### Finding a wanted volume per atom among crystals that contain rubidium

My question here is which of 15 crystals that contain rubidium reaches a volume per atom of 20.09 Å³, with a tolerance of 0.30 Å³. I answered it by calculating candidates one after another with PBE+U in VASP. The following table shows the mean atomic mass for each candidate, known in advance.

```
candidate   structure  mean atomic mass (u)
Rb4EuCl6         R-3c                 64.23
Rb3YV2O8        P-3m1                 41.08
Rb3MnPdO4        Cmcm                 53.53
RbNiAgF5         Imma                 43.38
Rb2KCo2F7        Fmmm                 38.41
CsRb3V2F12      P-4m2                 39.95
Rb6MnO4        P6_3mc                 57.43
CsRbNi2F8      P4/nmm                 40.65
RbV3Ge2O9    P6_3/mmc                 35.17
RbNiBiF6         Imma                 51.90
RbV2NiO7         P2/c                 32.55
Rb2CrAg3O4       Ibam                 61.05
RbK2MnF5       P4/mbm                 34.84
Rb2V2O5F2        C2/c                 35.53
Rb3KCr2F12      P-4m2                 34.86
```

Among crystals that contain rubidium, a higher mean atomic mass has mostly gone together with a larger volume per atom in earlier results, and I let this guide my choice. A first calculation, for Rb2CrAg3O4, gives 20.67 Å³. Too high. The next choice is therefore Rb6MnO4, with a lower mean atomic mass of 57.43 u. Its result is 23.07 Å³. With Rb6MnO4 the value went the wrong way, against the expected tendency. Clearly the mean atomic mass does not settle the matter alone, and the search goes on. As the value is too high, I went on to RbNiBiF6, whose mean atomic mass of 51.90 u is lower. The calculation gives 19.33 Å³. A linear estimate from the last two results places the target near a mean atomic mass of 53.02 u. The closest remaining candidate is Rb3MnPdO4 (53.53 u), which gives 20.10 Å³. This is the crystal I was looking for, so the search ends here, after four runs.